Among 14 crystals that contain aluminium, which has a mean nearest-neighbour distance of 2.7092 Å? We accept a deviation of 0.0200 Å. The mean nearest-neighbour distance comes from r2SCAN+SOC calculations in the unnamed code, one candidate at a time. We already have the mean atomic mass for all candidates. The table lists it.

<table>
<tr><th>candidate</th><th>structure</th><th>mean atomic mass (u)</th></tr>
<tr><td>TiNbAl2</td><td>P4/mmm</td><td>49</td></tr>
<tr><td>Al5In2Sb2As5</td><td>R3m</td><td>70</td></tr>
<tr><td>Ta2Al3Ni</td><td>R-3m</td><td>84</td></tr>
<tr><td>Ti2AlW</td><td>P4_2/mmc</td><td>77</td></tr>
<tr><td>AlCo</td><td>P2_13</td><td>43</td></tr>
<tr><td>TiTaAl4</td><td>Amm2</td><td>56</td></tr>
<tr><td>TaAl2Ru</td><td>I-4m2</td><td>84</td></tr>
<tr><td>Al5InP6</td><td>C222</td><td>36</td></tr>
<tr><td>Al5Rh</td><td>I4/mcm</td><td>40</td></tr>
<tr><td>AlIn2Sb3</td><td>P-3m1</td><td>104</td></tr>
<tr><td>AlPt3</td><td>I4/mcm</td><td>153</td></tr>
<tr><td>AlIn3N4</td><td>Pm</td><td>53</td></tr>
<tr><td>ZnAlC</td><td>half-Heusler</td><td>35</td></tr>
<tr><td>Al2GaSb2As</td><td>Cm</td><td>74</td></tr>
</table>

For crystals that contain aluminium, earlier results show that a higher mean atomic mass mostly goes with a larger mean nearest-neighbour distance. This guides the choice.

Al5Rh is tried first. Its mean nearest-neighbour distance is 2.5570 Å.

This lies below the target. We move to a higher mean atomic mass and pick TiTaAl4 (56 u). It gives 2.7151 Å.

This is the crystal we looked for.